The aim was to find the share of Si replaced by P at which the lattice parameter c of Si7Ge (Pm) reached 6.6752 Å, within 0.0020 Å. Each run was a PET-OMat-S calculation in UPET 0.3.1. Only 0, 3.57, 7.14 and 14.29 % were available as settings for the runs.

The first calculation was done at 0 % and gave 6.7130 Å. The value from the first run, made at the edge of the available settings, was too high. This left settings on one side only. 7.14 % came next and gave 6.7014 Å. The step had been in the right direction but too short. A run at 14.29 %, further along, gave 6.6765 Å. Since this lay within the tolerance, the search was complete.